We search 15 crystals of space group R3m that contain oxygen for one with a density of 3.2 g/cm³, within 0.1 g/cm³. One candidate at a time is calculated with PBE in the unnamed code. For every candidate, the mean atomic mass is already known. It is listed in the table below.

| candidate | mean atomic mass (u) |
|---|---|
| Mg2CoGeO4 | 31 |
| SrHfO3 | 63 |
| HgSiSnO | 91 |
| ZnInTlO4 | 64 |
| In4CdAs4O | 89 |
| NaAgO | 49 |
| GaInO3 | 47 |
| Zn3GeO4 | 42 |
| Sc2CO | 29 |
| SrNb3O6 | 46 |
| GaFeAs2O6 | 37 |
| RbLuSO | 77 |
| GaInCuO4 | 45 |
| MgGa2O4 | 33 |
| MgAlInO4 | 33 |

Earlier results for crystals of space group R3m that contain oxygen show that those with a higher mean atomic mass mostly have a higher density. This rule guides the choice of the next candidate.

First, Zn3GeO4 is calculated. The result is a density of 5.4 g/cm³.

To lower the result, we choose a lower mean atomic mass. The candidate Sc2CO (29 u) gives 3.2 g/cm³.

No further crystals need to be checked, because this result is within the tolerance. This crystal is the one that was looked for.